Setting strain along [100] under uniaxial stress so that OsSbS (P2_1/c) has the wanted band gap

The aim is to find the strain along [100] under uniaxial stress at which OsSbS (P2_1/c) has a band gap of 1.049 eV, to within 0.009 eV. The runs use PBEsol in GPAW 26.7.0. The settings available for the runs are 0, +1.5, +3 and +4.5 %, and no others.

The search opens with a run at 0 %, which gives 1.149 eV. The value from the first run, made at the extreme setting, is too high. With only one direction left, we take +1.5 % next. The result is 1.114 eV.

A straight line through the last two runs reaches the target at about +4.3 %. The nearest available setting is +4.5 %, which gives 0.972 eV. The linear estimate from the last two runs puts the target near +2.9 %. We run at +3 %, the closest setting available, and get 1.050 eV. That result is close enough to the target of 1.049 eV, and we stop after four runs.